Aim of these runs: find the strain along [1-100] under uniaxial stress at which the volume per atom of TaS2 (CdI2 type) comes to 17.62 Å³ within 0.01 Å³. Method: LDA, program: SIESTA 5.4.2. I can only run the calculations at -1, -0.5, 0, +0.5 and +1 %.

Run 1, at 0 %, gives 17.73 Å³.

Stretching a crystal usually gives it more volume. With the current value too high, that points me to -1 %, and the run there gives 17.62 Å³. This is close enough to 17.62 Å³, and the search ends.